Selecting from crystals that contain tantalum by formation energy

We look among 11 crystals that contain tantalum for one whose formation energy equals -0.277 eV/atom to within 0.050 eV/atom. Each candidate in turn receives a PET-MAD-S 1.6 calculation in UPET 0.3.1.

The table below lists the volume per atom for every candidate, taken from earlier calculations.

| candidate | volume per atom (Å³) |
|---|---|
| TaC (P6_3/mmc) | 13.0 |
| HfTaAl2 (P3m1) | 18.0 |
| TiTaN2 (P-6m2) | 10.0 |
| TiTaNb2C4 (P2/m) | 11.0 |
| Ta7Nb (Im-3m) | 18.2 |
| Ta3Nb3Al2 (Pmm2) | 17.5 |
| Ta2Ru (I4/mmm) | 16.5 |
| K6TaNbSe8 (R3) | 32.6 |
| Ta2Se5 (I4/mmm) | 39.0 |
| TaNbN2 (P4/mmm) | 10.7 |
| TaMo2N3 (P-3m1) | 10.3 |

Within crystals that contain tantalum, a crystal with a larger volume per atom mostly also has a higher formation energy, according to earlier results. The choice of the next candidate rests on this. The search starts with TiTaNb2C4. Its formation energy is -0.817 eV/atom. The value lies below the target. We therefore choose HfTaAl2, with a larger volume per atom of 18.0 Å³, and obtain -0.053 eV/atom. A linear estimate from the last two results places the target near a volume per atom of 15.9 Å³. We take Ta2Ru, the closest of those left at 16.5 Å³, and obtain -0.323 eV/atom. This crystal matches the target -0.277 eV/atom and ends the search after three runs.